To find the biaxial strain in the (0001) plane that gives Rb3As (P6_3/mmc) a strain normal to the plane of -0.6 % within 0.1 %, I ran PBE calculations in the unnamed plane-wave code. The setup allows runs at -2, -1, +1 and +2 % and at no other settings.

The first setting is +1 %. The result is -0.3 %.

The value so far is too high. Since a crystal that is stretched in a plane usually gets thinner across it, the next run was +2 %, which gave -0.6 %.

+2 % gives -0.6 %, which meets the target. The search took two runs.